This search fixes the pressure for which PbTiO3 (P4mm) reaches a mean nearest-neighbour distance of 2.036 Å, give or take 0.001 Å. Calculations: AM05, SIESTA. We can run the calculations only at 0, 4, 8 and 16 GPa.

Starting point 0 GPa. Result: 2.022 Å. The value from the first run, at an end of the range, is too low. The search therefore continues on the remaining side with 8 GPa, and the result is 2.044 Å. We fit a straight line to the last two runs, which hits the target near 5.1 GPa. The run at 4 GPa, closest to that, gives 2.037 Å. This meets the target of 2.036 Å, so no further runs are needed.